## Finding a wanted effective hole mass among crystals that contain cadmium

Calculations with PBEsol in GPAW 26.7.0 are run on 15 crystals that contain cadmium, one after the other, until one has an effective hole mass of 2.30 mₑ within 0.06 mₑ. Earlier calculations provide the minimum direct gap for all candidates. They are listed here.

```
candidate     structure  minimum direct gap (eV)
Cd4TeSeS2            Cm                     0.40
Zn2CdTe2Se        I-4m2                     0.79
MgCd2SeS2          Imm2                     1.47
CaZn2Cd3S6         P3m1                     1.38
In2CdSe4            I-4                     0.85
CdSe4S           Pmn2_1                     0.69
BeCdSi2P4           I-4                     1.32
Zn2Cd2Te2SeS       Amm2                     0.45
ZrCdO3              R3c                     2.56
CdTiO3             Imma                     2.03
CdPbSe2          Pmn2_1                     0.95
Cd4SeS3              Pm                     0.85
Zn2BeCd3S6         P3m1                     1.39
MgCdHgS3           P3m1                     0.74
ZnGa2CdCu2S6         P1                     0.46
```

Earlier data on crystals that contain cadmium show a trend. A larger minimum direct gap mostly comes with a larger effective hole mass. The search begins with MgCdHgS3. The calculated effective hole mass is 0.27 mₑ. The result falls short of the target. We move to ZrCdO3, with a larger minimum direct gap of 2.56 eV, and get 2.26 mₑ. This is the crystal sought. The search ends after two runs.